Which of the crystals of two elements has the wanted longitudinal speed of sound

We search 16 crystals of two elements for one with a longitudinal speed of sound of 4.786 km/s, within 0.200 km/s. Each candidate is calculated separately with PBE+D3 in GPAW.

Earlier calculations give the volume per atom of each candidate. They are listed below.

| candidate | structure | volume per atom (Å³) |
|---|---|---|
| GaAs | zinc blende | 23.49 |
| CdSe | wurtzite | 28.37 |
| InS | rock salt | 22.29 |
| GaSb | wurtzite | 29.30 |
| InN | zinc blende | 15.74 |
| BaHg | CsCl type | 35.74 |
| SrO | rock salt | 17.20 |
| MgO | rock salt | 9.36 |
| GaAs | wurtzite | 23.49 |
| LiBr | zinc blende | 24.33 |
| InSb | wurtzite | 35.15 |
| LiPb | CsCl type | 21.79 |
| CuBr | zinc blende | 22.48 |
| Mg2Si | antifluorite | 20.67 |
| Mg2Sn | antifluorite | 25.41 |
| GaP | zinc blende | 20.93 |

Earlier results show a trend for crystals of two elements. A larger volume per atom usually comes with a lower longitudinal speed of sound. We choose candidates with this in mind. For GaSb, the first candidate, the longitudinal speed of sound is 4.032 km/s. The value is below the target. We move to a smaller volume per atom and try Mg2Sn (25.41 Å³), which gives 4.537 km/s. Below target. LiBr has a smaller volume per atom, 24.33 Å³, and gives 3.286 km/s. This breaks the rule of thumb: LiBr lands further from the target. The volume per atom is only a rough guide. The search goes on. Since the result is too low, the next candidate has a smaller volume per atom: Mg2Si, at 20.67 Å³, giving 7.667 km/s. Since the result is too high, the next candidate has a larger volume per atom: GaAs (wurtzite), at 23.49 Å³, giving 4.852 km/s. The result meets the target of 4.786 km/s, so this is our crystal.